Screening crystals of two elements by minimum direct gap

Among 15 crystals of two elements, we look for one with a minimum direct gap of 1.227 eV within 0.200 eV, calculating the minimum direct gap with LDA in Quantum ESPRESSO for one candidate at a time. Before these calculations, the crystal structures are relaxed with PBE. For all candidates, the mean atomic mass is known in advance, as the following table shows.

| candidate | mean atomic mass (u) |
|---|---|
| LiBr (wurtzite) | 43.42 |
| LiI (wurtzite) | 66.92 |
| Al2O3 (R-3) | 20.39 |
| Nb2O5 (I4/mmm) | 37.97 |
| Si3N4 (Fd-3m) | 20.04 |
| Sn3N4 (I-43d) | 58.88 |
| SiO2 (rutile) | 20.03 |
| Al2O3 (C2/m) | 20.39 |
| Ta2O5 (Pmmn) | 63.13 |
| AlN (zinc blende) | 20.49 |
| Si3N4 (I-43d) | 20.04 |
| AlAs (zinc blende) | 50.95 |
| Si3N4 (P6_3/m) | 20.04 |
| TiO2 (P4_2/mnm) | 26.62 |
| ZnS (P3m1) | 48.72 |

The choice follows a trend from earlier results for crystals of two elements: where the mean atomic mass is higher, the minimum direct gap is mostly smaller.

The first candidate is Sn3N4, and its minimum direct gap comes out as 0.205 eV.

We continue with LiBr, whose mean atomic mass is lower at 43.42 u, because the last result is too low. This yields 4.545 eV.

A linear estimate from the last two results places the target near a mean atomic mass of 55.24 u. The nearest remaining candidate is AlAs (50.95 u), which yields 1.546 eV.

None of the untried candidates has a mean atomic mass between 50.95 u and 58.88 u, the range in which the results so far and the search rule place the wanted crystal. The search therefore ends after three runs without finding it. The closest value belongs to AlAs, at 1.546 eV.